# Looking through crystals that contain antimony for a wanted band gap on the k-point mesh

Which of 13 crystals that contain antimony has a band gap on the k-point mesh of 0.43 eV, within 0.08 eV? The band gap on the k-point mesh is calculated with PBE+U in VASP, one candidate at a time. Zero stands for any gap under 0.1 eV.

Formation energy for each candidate, from earlier calculations:

| candidate | formation energy (eV/atom) |
|---|---|
| VFeSbO6 (P4_2nm) | -2.061 |
| Zn2Cr3SbO8 (C2/m) | -2.002 |
| NbMn2SbO6 (Cmcm) | -2.297 |
| Eu5MgSb3 (P6_3/mcm) | -0.817 |
| Cr2InSbO6 (R3) | -2.006 |
| VAgSbO4 (P4_322) | -1.533 |
| Dy2CrSbO7 (Imma) | -3.053 |
| Eu2Mn2Zn3Sb (Cmcm) | -0.179 |
| LiVSbO4 (P4_322) | -2.066 |
| MnCrSbO6 (P4_2nm) | -2.002 |
| Ti2V2Sb2O11 (C2/m) | -2.548 |
| Li2V3SbO8 (R-3m) | -2.415 |
| Eu3Cu3Sb4 (I-43d) | -0.550 |

Within crystals that contain antimony, earlier results suggest that a higher formation energy mostly means a smaller band gap on the k-point mesh. Candidates picked with that in mind. For VAgSbO4, taken first, the calculated band gap on the k-point mesh is 0.23 eV. Since the last result is too low, tried Zn2Cr3SbO8 (a lower formation energy, -2.002 eV/atom) and got 0.39 eV. Match found: this is the crystal that was looked for. Search closed.